Target: a c-axis product of resistivity and mean free path of 6.26 ×10⁻¹⁶ Ω m², within 0.60 ×10⁻¹⁶ Ω m². Candidates: 10 crystals of space group P4/mmm. Method: r2SCAN in VASP, one candidate per run. Values of volume per atom for each candidate, from earlier calculations, are listed below.

\begin{tabular}{lr}
\hline
candidate & volume per atom (Å³) \\
\hline
Sc2ZnGa & 18.5 \\
TiAl3 & 16.1 \\
TiTa2Ru3 & 15.3 \\
NiTc & 12.3 \\
TaAl & 16.6 \\
PdRh & 14.4 \\
TaRu3Si2 & 13.5 \\
TaNbRu2 & 16.0 \\
LiCu & 12.6 \\
In2Co & 19.2 \\
\hline
\end{tabular}

Among crystals of space group P4/mmm, a larger volume per atom has mostly been found together with a larger c-axis product of resistivity and mean free path in earlier results. This trend is used to select candidates.

1. The search starts with TaAl, which gives 9.26 ×10⁻¹⁶ Ω m².
2. Above target. Next is TaNbRu2, with a smaller volume per atom (16.0 Å³). Result: 8.23 ×10⁻¹⁶ Ω m².
3. A linear estimate from the last two results gives a volume per atom of roughly 14.9 Å³. The closest remaining candidate is TiTa2Ru3 (15.3 Å³), with a result of 6.13 ×10⁻¹⁶ Ω m².

The result matches the target, which identifies this crystal as the one sought and ends the search.